Which share of Se replaced by S brings the formation energy of SiSe2 (Ibam) to -0.5551 eV/atom within 0.0200 eV/atom? Runs with PBE+D3(BJ) in SIESTA answer this. The available settings are 0, 25, 50, 75 and 100 %. No other settings can be run.

A first calculation at 0 % returns -0.3766 eV/atom. The first run used an end setting and gave a value that was too high. Only settings on one side remain. The next is 50 %, which gives -0.5576 eV/atom. The value is close enough. The search ends after two runs. Exactly -0.5551 eV/atom would need about 49.3 %, by interpolation between runs.